**Finding the thickness of a film with (110) faces that gives CsCl (CsCl type) a chosen minimum direct gap**

This part searches for a value of the thickness of a film with (110) faces that brings the minimum direct gap of CsCl (CsCl type) to 4.448 eV. Results within 0.008 eV count as a match. The method is WC, and the program is PySCF. A relaxation with PBEsol was done first. The calculations here use the resulting structures. Runs are possible only at the following settings: 8.6, 11.5, 14.4 and 17.3 Å.

The first run, at 14.4 Å, gives 4.578 eV. The first result is too high. It is not yet clear which way to go. To find out, a run at 8.6 Å follows. It gives 4.447 eV. This is within the tolerance. The search is complete.